Using HSE06 in the unnamed code, we look for the pressure that brings the volume per atom of MgHgTe2 (I-42d) to 34.16 Å³, with a tolerance of 0.20 Å³. The available settings are limited to 0, 1, 2 and 3 GPa.

Our first try is at 0 GPa, which gives 34.52 Å³. Our current value is too high, and pressure lowers the volume per atom. The search therefore moves to 2 GPa, which gives 32.95 Å³. The target lies between the results at 0 GPa and 2 GPa, so we try 1 GPa, which lies between them. It gives 33.68 Å³. No setting reaches the target. The settings 0 GPa and 1 GPa are neighbours, and the target of 34.16 Å³ lies between their results, but neither result is within the tolerance. The closer one is 0 GPa, with 34.52 Å³. A straight line between the two results would reach the target at about 0.4 GPa.